The task: find the share of P replaced by Si that gives AlGaIn2P4 (Pm) a maximum gap near the Fermi level of 0.94 eV, within 0.10 eV. We use r2SCAN+D4 in the unnamed code. The available runs use 0, 6.25, 12.5 and 25 %, and nothing lies in between.

At 25 %, the first calculation yields 0.59 eV. The search starts at the end of the available range, but the value there is too low. As a result, every remaining candidate lies on one side, and 6.25 % comes next. It yields 1.43 eV. A straight line through the last two runs reaches the target at about 17.2 %. The nearest available setting is 12.5 %, and it gives 1.22 eV. The search ends without a setting that fits. The results for the neighbours 12.5 % and 25 % enclose the target of 0.94 eV, but each misses it by more than the tolerance. The best available choice is 12.5 %, which gives 1.22 eV, while a straight line between the two points reaches 0.94 eV at about 18.1 %.